This search looks for the biaxial strain in the (001) plane at which the Fermi velocity of TaSF2 (P4/mmm) equals 5.05 ×10⁵ m/s within 0.03 ×10⁵ m/s. Each run is a PBEsol calculation in VASP. Only the following settings can be used for a run: -1, 0, +1 and +2 %.

Starting at 0 %, I get 5.20 ×10⁵ m/s. Too high so far. I need a second point to see the direction, and the run at +1 % gives 5.03 ×10⁵ m/s. The value is within the tolerance, which completes the search in two runs.